Tuning the band gap of GaN (wurtzite) by biaxial strain in the (11-20) plane

Calculations with PBEsol in Quantum ESPRESSO were used to determine at which biaxial strain in the (11-20) plane the band gap of GaN (wurtzite) came to 1.482 eV, within 0.030 eV. Runs were possible at -1.2, 0, +1.2 and +2.4 % and at no intermediate or further settings.

A first run was made at 0 % and gave 1.896 eV.

Too high a value had been obtained, and with only one run the direction was unclear. At +2.4 %, the second run gave 1.476 eV. That value was close enough to 1.482 eV, and no further runs were made. In total the search took two runs.